# Data for crystals of two elements: locating a given band gap

The aim is to find which of 10 crystals of two elements has a band gap of 10.372 eV, to within 0.200 eV. The band gap is calculated with G0W0@PBEsol in VASP 6.6.1, one candidate at a time. The structures used had previously been relaxed with PBE.

Each candidate is listed below together with its mean atomic mass, which is already known.

| candidate | mean atomic mass (u) |
|---|---|
| HfO2 (fluorite) | 70 |
| CdTe (zinc blende) | 120 |
| CaF2 (rutile) | 26 |
| Ga2O3 (R-3c) | 37 |
| SnC (wurtzite) | 65 |
| CuI (zinc blende) | 95 |
| Cs2Se (P6_3/mmc) | 115 |
| ZnS (P6_3mc) | 49 |
| HfO2 (P4_2/mnm) | 70 |
| TiO2 (rutile) | 27 |

In earlier results for crystals of two elements, a smaller band gap was mostly found where the mean atomic mass was higher. This relation, limited to crystals of two elements, is used to select candidates. The first candidate is HfO2 (fluorite), with a band gap of 5.185 eV. The value is too low. A crystal with a lower mean atomic mass is taken next, CaF2 (26 u), and gives 10.322 eV. The search therefore ends here, after two runs, with this crystal as the answer.